Locating a target minimum direct gap among crystals that contain selenium

One at a time, candidates from 11 crystals that contain selenium are calculated with rev-vdW-DF2 in VASP 6.6.1 until one shows a minimum direct gap of 0.278 eV, within 0.040 eV.

Previous calculations provide the mean nearest-neighbour distance for all candidates.

| candidate | mean nearest-neighbour distance (Å) |
|---|---|
| SeI2 (rutile) | 2.83 |
| GaIn3Se4 (Pm) | 2.60 |
| W3MoTe2Se6 (Pm) | 2.58 |
| Ge2SbAsSe5 (P3m1) | 2.77 |
| ZnHgSe2 (P-3m1) | 2.58 |
| Pb3SeO6 (P2_1/m) | 1.97 |
| Pb2SeS (P4/mmm) | 3.03 |
| Sn6SeS5 (Amm2) | 2.63 |
| SnPbTeSe (R3m) | 3.09 |
| WMoSe4 (Cm) | 2.54 |
| W2SeS3 (P-6m2) | 2.44 |

Earlier results for crystals that contain selenium show that those with a larger mean nearest-neighbour distance mostly have a smaller minimum direct gap. This relation guides the choice among the candidates.

1. For W3MoTe2Se6, the first candidate, the calculated minimum direct gap is 1.001 eV.
2. To bring the value down, a crystal with a larger mean nearest-neighbour distance is needed. SeI2, with 2.83 Å, gives 0.859 eV.
3. The value exceeds the target, so the search moves to a larger mean nearest-neighbour distance, taking SnPbTeSe (3.09 Å). Its result is 0.161 eV.
4. A straight line through the last two results suggests a mean nearest-neighbour distance near 3.05 Å. Pb2SeS, at 3.03 Å, is the nearest remaining candidate and yields 0.258 eV.

With this result the search is complete after four runs, and this crystal is the one sought.